**Selecting a crystal by maximum zone-centre phonon frequency without LO shift from crystals of space group P-3m1**

I searched 9 crystals of space group P-3m1 for a maximum zone-centre phonon frequency without LO shift of 370.9 cm⁻¹ within 10.0 cm⁻¹. The maximum zone-centre phonon frequency without LO shift of each candidate was computed individually with HSE06 in the unnamed plane-wave code. Earlier calculations provide the following values of the mean nearest-neighbour distance for the candidates.

| candidate | mean nearest-neighbour distance (Å) |
|---|---|
| Y2O3 | 2.2638 |
| MgPb2S3 | 2.8193 |
| Al3Ni2Rh | 2.5032 |
| Al3Ni2 | 2.4191 |
| Zr3C2 | 2.2733 |
| Y3Mg2In | 3.2094 |
| In3Cu2 | 2.7353 |
| Ga3Cu2 | 2.4957 |
| Al3Cu2 | 2.4737 |

Among crystals of space group P-3m1, a larger mean nearest-neighbour distance has mostly gone with a lower maximum zone-centre phonon frequency without LO shift in earlier results. This guided the choice of candidates.

A first calculation for In3Cu2 gave 166.3 cm⁻¹. As the result was below the target, the next candidate needed a smaller mean nearest-neighbour distance. Y2O3, with 2.2638 Å, gave 504.4 cm⁻¹. A straight line through the last two results put the target at a mean nearest-neighbour distance of about 2.4500 Å. Of the remaining candidates, Al3Cu2 came nearest (2.4737 Å) and gave 347.2 cm⁻¹. I estimated the required mean nearest-neighbour distance at about 2.4421 Å with a straight line through the last two points. Al3Ni2, at 2.4191 Å, was the closest match left and gave 374.5 cm⁻¹. With this result inside the tolerance, this crystal is the one sought, found after four runs.